Finding the pressure that gives ZrSi2GeO8 (C2/m) a chosen lattice parameter b

The lattice parameter b of ZrSi2GeO8 (C2/m) is to be brought to 5.818 Å, within 0.002 Å, by varying the pressure. Each run is a PET-OMat-S calculation in UPET. Only the settings 0, 2, 4, 6 and 8 GPa are available for runs.

Starting at 0 GPa, the result is 5.850 Å. 4 GPa is chosen next, because the value is too high and pressure usually shortens the lattice parameters. It gives 5.829 Å. Drawing a straight line through the last two results puts the target near 6.1 GPa. The run at 6 GPa, the nearest setting, gives 5.819 Å. This lies within the tolerance of the target, so no further run is needed. Total: three runs.